For GaInP2 (P3m1), which biaxial strain in the (0001) plane gives a band gap of 0.38 eV, within 0.02 eV? Each run is a PBE calculation in VASP 6.6.1. The set of possible settings is fixed. It consists of 0, +1.5, +3 and +4.5 %.

First run: 0 %, giving 0.65 eV.

The first run used a setting at one end of the range. Its result was too high. Only settings on one side remain. The next run uses +3 % and gives 0.39 eV. This lies within the tolerance. The search ends.